Finding the biaxial strain in the (11-20) plane that gives Al2GaSb2As (P3m1) a chosen mean nearest-neighbour distance

We look for the biaxial strain in the (11-20) plane that gives Al2GaSb2As (P3m1) a mean nearest-neighbour distance of 2.5749 Å, within 0.0030 Å, using PET-MAD-S 1.6 calculations in UPET 0.3.1. The available runs cover -2, -1, 0, +1 and +2 % and nothing in between.

Starting from 0 %, the calculation gives 2.5640 Å. The value so far is too low. Since stretching a crystal usually moves its atoms apart, the next setting to try is +2 %, which gives 2.5829 Å. A straight line through the last two runs reaches the target at about +1.2 %. The nearest available setting is +1 %, which gives 2.5731 Å. With the target reached within the tolerance, no further runs are needed. In total the search took three runs.